# Data for Al2GaP2N (P3m1): density against biaxial strain in the (0001) plane

The biaxial strain in the (0001) plane at which the density of Al2GaP2N (P3m1) comes to 3.35 g/cm³, within 0.01 g/cm³, is sought. Calculations were performed with PBEsol in VASP. No settings other than -2.25, -1.5, -0.75 and 0 % were considered in the calculations.

The search is started at 0 %, where 3.28 g/cm³ is obtained.

The next run used −1.5 %, which gave 3.35 g/cm³. This setting was chosen on the side indicated by physics, since stretching a crystal usually lowers its density and the preceding value was too low.

The search ends at −1.5 %, where 3.35 g/cm³ meets the target. Two runs were needed.